This search looked among 10 crystals of space group Pm for one with a volume per atom of 8.608 Å³, within 0.600 Å³, calculating one candidate after another with PBEsol in CP2K.

Known values of the mean atomic mass for the candidates were as follows:

<table>
<tr><th>candidate</th><th>mean atomic mass (u)</th></tr>
<tr><td>FeCo2PdB4</td><td>40</td></tr>
<tr><td>FeCo2PtB4</td><td>52</td></tr>
<tr><td>Ga4SbAs2P</td><td>73</td></tr>
<tr><td>Ni3PtSi2Ge2</td><td>72</td></tr>
<tr><td>Hf3Pt4Si</td><td>168</td></tr>
<tr><td>Zr2TiTaSi4</td><td>65</td></tr>
<tr><td>TiPtSiGe</td><td>86</td></tr>
<tr><td>FeCo2NiB4</td><td>34</td></tr>
<tr><td>In4CuAg3S8</td><td>69</td></tr>
<tr><td>Cd4SeS3</td><td>78</td></tr>
</table>

For crystals of space group Pm, a higher mean atomic mass had mostly gone with a larger volume per atom in earlier results, and this was used to decide which candidate to try.

The calculation for TiPtSiGe, taken first, gave 15.748 Å³.

Being too high, the result pointed to a lower mean atomic mass. FeCo2PtB4 (52 u) was calculated next and gave 8.321 Å³.

That result was within the tolerance, and the search among the crystals ended with this one.